The search covers 8 crystals that contain strontium, and ends when a candidate with a basal-plane Drude plasma energy of 3.7 eV, within 0.1 eV, is found. Each PBEsol calculation is done in the unnamed code.

Each candidate's Fermi velocity is already known from earlier work and is given in the table below.

| candidate | mean Fermi velocity (×10⁵ m/s) |
|---|---|
| SrAlSi (P-6m2) | 5.790 |
| SrGa2 (P6/mmm) | 5.289 |
| SrGeSn (P-6m2) | 7.209 |
| SrGe2 (P6/mmm) | 7.131 |
| SrSi2 (P6/mmm) | 6.253 |
| SrMgGe (P-6m2) | 2.903 |
| SrAlGe (P-6m2) | 5.990 |
| SrCuO2 (P4/mmm) | 6.707 |

Candidates are picked using a trend seen in earlier results for crystals that contain strontium, where a higher Fermi velocity mostly goes with a higher basal-plane Drude plasma energy.

The first calculation, for SrMgGe, gives a basal-plane Drude plasma energy of 1.8 eV. The result falls short of the target, so a crystal with a higher Fermi velocity is needed. SrAlSi, with 5.790 ×10⁵ m/s, gives 4.4 eV. Drawing a straight line through the two latest results gives a Fermi velocity of about 5.013 ×10⁵ m/s. SrGa2, with 5.289 ×10⁵ m/s, is the nearest of those remaining and gives 4.3 eV. Search closed after three runs. On the evidence gathered, the wanted Fermi velocity should lie between 2.903 ×10⁵ m/s and 5.289 ×10⁵ m/s. None of the candidates not yet calculated falls in that window. Of those calculated, SrGa2 came nearest, at 4.3 eV.